### Crystals of space group P6_3/mmc: a search by maximum zone-centre phonon frequency without LO shift

Which of these 10 crystals of space group P6_3/mmc has a maximum zone-centre phonon frequency without LO shift of 892.1 cm⁻¹, within 30.0 cm⁻¹? We calculate the maximum zone-centre phonon frequency without LO shift for one candidate at a time, using GFN1-xTB in tblite 0.8.0.

Earlier calculations give us the mean nearest-neighbour distance of every candidate, listed here:

| candidate | mean nearest-neighbour distance (Å) |
|---|---|
| BP | 1.863 |
| Ti4MoN3 | 2.189 |
| SiC | 1.834 |
| Ru | 2.703 |
| Pd | 2.800 |
| WSe2 | 2.520 |
| Sn | 2.813 |
| Rh | 2.715 |
| BN | 1.446 |
| WS2 | 2.417 |

Here is a helpful pattern from earlier results: among crystals of space group P6_3/mmc, the maximum zone-centre phonon frequency without LO shift mostly falls as the mean nearest-neighbour distance rises. So we let the mean nearest-neighbour distance guide our choice.

Our first candidate, Pd, gives 187.8 cm⁻¹.

That is too low, so next we try a crystal with a smaller mean nearest-neighbour distance: BP, whose mean nearest-neighbour distance is 1.863 Å. It gives 918.1 cm⁻¹.

This crystal matches the target of 892.1 cm⁻¹, so we are done after two runs.